The share of Ge replaced by C is sought at which SiGe (zinc blende) has a bulk modulus of 114.7 GPa, to within 7.0 GPa. The bulk modulus is calculated with PET-OMat-S using UPET. Runs can be performed at 0, 25, 50, 75 and 100 %, and at no other setting.

At 100 %, the first run yields 210.8 GPa.

The first run used the extreme setting at one end of the available range, and its value was already too high. Only settings on one side of it could therefore bring the value down, and the next run used 50 %, which gave 113.2 GPa.

This meets the target within the tolerance. In total, two runs were needed.